Target: a change in volume per atom of 2.45 %, within 0.20 %, from a pool of 13 point defects in crystals that contain selenium. Each run covers one candidate, using PBE+D3(BJ) in VASP.

For each candidate, the distance to the site's neighbours from earlier calculations is as follows.

```
candidate,crystal structure,defect,mean distance to neighbours (Å)
Sn2SeS3,P3m1,"V-doped, cell of 36 atoms",2.40
TiPtSe4,P-3m1,25% As,2.60
Pt3Se4S2,P-3m1,"Ga-doped, cell of 36 atoms",2.56
TiSn2Se6,P-3m1,4.17% P,2.44
Mo2SeS3,Cm,25% Ta,2.48
WMoSe2S2,Pm,25% N,2.00
TiSnSeS3,P3m1,"Ta-doped, cell of 24 atoms",2.53
TiSn3Se8,C2/m,6.25% Sb,2.73
TaWSe3S,P3m1,11.1% Nb,2.53
TaBiSe4,P-6m2,"Mg-doped, −1.5% biaxial strain in the (0001) plane, cell of 24 atoms",2.66
TaWMo2Se8,P-6m2,16.7% Sb,2.74
Hf3Ta2Se4S6,P3m1,"Bi-doped, cell of 45 atoms",3.05
PtSe2,CdI2 type,"Sn-doped, +2.4% biaxial strain in the (0001) plane, cell of 27 atoms",2.70
```

Among point defects in crystals that contain selenium, a larger distance to the site's neighbours has mostly gone with a larger change in volume per atom in earlier results, and the search uses this as a guide.

First up is V-doped Sn2SeS3: −1.85 %.

Too low. Moving to a larger distance to the site's neighbours, we try TaWMo2Se8 with 16.7% Sb (2.74 Å) and get 2.45 %.

This crystal is the one sought, so the search ends after two runs.